### Finding a crystal with a given minimum direct gap among crystals that contain selenium

Here is a search problem. Which of these 12 crystals that contain selenium has a minimum direct gap of 1.0 eV to within 0.1 eV? We answer it with GPAW at the HSE06@PBE level, one candidate after another. Keep in mind that the geometries come from an earlier relaxation with r2SCAN. Each candidate's mean atomic mass is known in advance and listed here.

| candidate | mean atomic mass (u) |
|---|---|
| ZnCd2Se3 (I-4m2) | 87.9 |
| CaSe (rock salt) | 59.5 |
| Mg3Hg3SeS5 (P3m1) | 76.2 |
| Zn6Te4SeS (P3) | 84.5 |
| ZrSeO (half-Heusler) | 62.1 |
| ZnCd3PbTe4Se (C222) | 119.9 |
| Mg3CdSeS3 (Amm2) | 45.1 |
| Bi3AsTe5Se (Cm) | 141.9 |
| BeCd3SeS3 (R3m) | 65.2 |
| Ca3SnSe4 (Pmmm) | 69.4 |
| Na2HgSe2 (I4/mmm) | 80.9 |
| Zn4TeSe3 (P-43m) | 78.3 |

To choose the next candidate, we use a trend from earlier results for crystals that contain selenium: where the mean atomic mass is higher, the minimum direct gap is mostly smaller.

As a first try we take Ca3SnSe4. The calculated minimum direct gap is 1.8 eV. Too high a result points to a higher mean atomic mass, and ZnCd2Se3, at 87.9 u, is calculated next, yielding 1.5 eV. A linear estimate from the last two results suggests a mean atomic mass of roughly 118.7 u. We take ZnCd3PbTe4Se, whose mean atomic mass of 119.9 u is nearest, and get 1.2 eV. Using a linear estimate through the last two points, we aim for a mean atomic mass of about 141.2 u. That leads us to Bi3AsTe5Se, with 141.9 u, and the result is 0.9 eV. This crystal meets the target, and we have found it after four runs.